# Screening of crystals that contain gallium for a chosen value of the formation energy

Among 13 crystals that contain gallium, I look for a formation energy of −1.7603 eV/atom within 0.0700 eV/atom. Each candidate is calculated in turn with PBEsol in VASP.

The table gives the volume per atom of every candidate, as obtained in earlier calculations.

\begin{tabular}{lr}
\hline
candidate & volume per atom (Å³) \\
\hline
AlGaInN3 (P4mm) & 10.90 \\
AlGa2InSbAs3 (Cm) & 25.62 \\
KGaO2 (R-3m) & 12.10 \\
AlGaIn4P6 (P3m1) & 23.62 \\
Al2Ga2SbAs3 (Pm) & 24.23 \\
Sc2Ga3InN6 (P31m) & 12.99 \\
Mg10GaAs (Amm2) & 21.12 \\
ScGa2InN4 (Pm) & 12.99 \\
GaIn3Sb2As2 (Pmm2) & 29.83 \\
Ga4Cu (Im-3m) & 17.71 \\
Al3GaAs2P2 (P-4m2) & 21.58 \\
Ga3O4 (Fd-3m) & 11.01 \\
Sr3Ga2O6 (I4/mmm) & 13.53 \\
\hline
\end{tabular}

Among crystals that contain gallium, a larger volume per atom has mostly gone with a higher formation energy in earlier results, and I rely on this to choose among the candidates.

A first calculation for AlGaIn4P6 yields −0.2635 eV/atom. Since the value is too high, the next candidate should have a smaller volume per atom. I take KGaO2 (12.10 Å³), which yields −1.7934 eV/atom. This crystal is the one sought, as its value is close enough to −1.7603 eV/atom to meet the tolerance.